This brief seeks the share of Si replaced by Ge that brings the mean nearest-neighbour distance of CoSi (P2_13) to 2.354 Å within 0.006 Å, using SevenNet-l3i5+D3(BJ) in SevenNet 0.13.0. No settings other than 0, 25, 50, 75 and 100 % are available for calculation.

At 75 %, the first result is 2.341 Å.

This is too low, and one run does not show which way to move, so a second run is made at 100 %. It gives 2.371 Å. No available setting gives 2.354 Å within the tolerance. The neighbouring settings 75 % and 100 % bracket it, and 75 % is the closer, with 2.341 Å. On a straight line between them, the target is reached at about 86 %.